# Screening crystals of space group P4/mmm for a target formation energy

The question addressed is which of 12 crystals of space group P4/mmm reaches a formation energy of −2.66 eV/atom, within 0.10 eV/atom. The formation energy is obtained candidate by candidate from r2SCAN calculations in the unnamed code.

For each candidate, the mean nearest-neighbour distance is available from earlier calculations. The values are as follows.

```
candidate  mean nearest-neighbour distance (Å)
ZrVSiC                                  2.3505
Ba2NbBiO6                               2.2529
Lu5Y2GaN8                               2.3078
HfZnBi                                  3.0476
ZrHfSiB                                 2.5648
Na4Cd2CS2                               2.6088
ScZrN2                                  2.2660
TiAgIr2                                 2.7365
SrTiBi2O6                               2.3108
Zr3TiN4                                 2.1974
InSb2BrO4                               2.3246
Mg2ScTaO6                               2.0685
```

The choice of candidates is guided by earlier results for crystals of space group P4/mmm, in which a larger mean nearest-neighbour distance mostly accompanies a higher formation energy.

1. For Zr3TiN4, the first candidate, the formation energy comes out as −1.90 eV/atom.
2. This is too high, so a crystal with a smaller mean nearest-neighbour distance is taken next. The choice is Mg2ScTaO6, with a mean nearest-neighbour distance of 2.0685 Å, and it gives −2.72 eV/atom.

The search among the crystals is therefore complete, with this crystal meeting the target of −2.66 eV/atom.